Which of 14 crystals that contain indium has an elastic constant C33 of 261 GPa, within 20 GPa? We calculate the elastic constant C33 with SevenNet-l3i5+D3(BJ) in SevenNet, one candidate at a time. From earlier calculations, we already know the mean nearest-neighbour distance of each candidate. The table below lists these values.

| candidate | mean nearest-neighbour distance (Å) |
|---|---|
| RbInH8N4 (P4/n) | 1.24 |
| AlIn2N3 (P3m1) | 2.03 |
| AlIn3N4 (P3m1) | 2.06 |
| In2CS (R3m) | 2.28 |
| AlIn2As3 (P3m1) | 2.55 |
| GaInSe2 (P6_3mc) | 2.56 |
| Be2InN2Cl (P-6m2) | 1.95 |
| Ga2InAs3 (P6_3mc) | 2.50 |
| AlIn2Sb3 (P3m1) | 2.74 |
| GaInS3 (R32) | 2.48 |
| AlIn2P3 (P3m1) | 2.45 |
| GaIn3Te2Se2 (P3m1) | 2.70 |
| Ga2InCuO4 (P-6m2) | 1.99 |
| CaIn2Te4 (I-4) | 2.87 |

Earlier results show that, for crystals that contain indium, the elastic constant C33 is mostly lower where the mean nearest-neighbour distance is larger. This is the rule we use to pick candidates.

1. The search opens with GaInS3, whose calculated elastic constant C33 is 124 GPa.
2. That is too low, so next we take a crystal with a smaller mean nearest-neighbour distance: AlIn3N4, whose mean nearest-neighbour distance is 2.06 Å. It gives 254 GPa.

With that, this crystal meets the target of 261 GPa, and no further candidates need checking.